Using PBEsol in the unnamed code, the biaxial strain in the (10-10) plane was adjusted from run to run to bring the density of AlN (wurtzite) to 3.251 g/cm³, within 0.005 g/cm³. The available settings are limited to -2.4, -1.6, -0.8 and 0 %.

Starting at -0.8 %, the value obtained is 3.289 g/cm³. It is known that stretching a crystal usually lowers its density. As the value at this point was too high, 0 % was chosen next and returned 3.253 g/cm³. That lies close enough to 3.251 g/cm³, and the search stops after two runs.